We look for the biaxial strain in the (001) plane that brings the in-plane stress of Zn3HgTe2Se2 (Pmm2) to -0.55 GPa, with a tolerance of 0.06 GPa. The calculations use PET-OMat-S as implemented in UPET. The choice is restricted to the settings -1, -0.5, +0.5 and +1 %, since runs are possible at these values only.

Our first run is at +1 % and gives 0.55 GPa. So far the value is too high. Since more stretching needs more tensile stress, the next run moves to the side that this points to, with +0.5 %, and gives 0.28 GPa. A linear estimate through the two most recent results points to about -1.04 %. At -1 %, the nearest setting available, we get -0.57 GPa. This meets the tolerance, and the search ends here, having taken three runs in total.